Using LDA in VASP, we calculate the density of 12 crystals that contain silver one at a time until we find one that reaches 7.19 g/cm³ within 0.30 g/cm³.

For each candidate the mean atomic mass is already known, as the following table shows.

| candidate | structure | mean atomic mass (u) |
|---|---|---|
| In3AgAs2Te2 | P-4m2 | 107.2 |
| Li2AgBi | Heusler | 82.7 |
| LaAgSb2 | P4/nmm | 122.6 |
| AgPd | WC type | 107.1 |
| TaAlAgRu | F-43m | 104.2 |
| NiAg | WC type | 83.3 |
| Al4Ni3Ag | Im-3m | 49.0 |
| Mg2GaAgTe4 | I-42m | 92.1 |
| Ag3Au3Sn2 | Pmm2 | 144.0 |
| AgMo3 | P2/m | 98.9 |
| Mg2CuAg3 | R-3m | 72.6 |
| Nb3AgPtW3 | Pmmm | 141.6 |

Among crystals that contain silver, a higher mean atomic mass has mostly gone together with a higher density in earlier results. We use this trend to decide which candidate to try next.

1. For the first candidate, TaAlAgRu, the density comes to 11.40 g/cm³.
2. This is too high, so a crystal with a lower mean atomic mass is chosen next: Mg2CuAg3, with a mean atomic mass of 72.6 u. It gives 7.16 g/cm³.

That falls within the tolerance, so the search ends here with this crystal after two runs.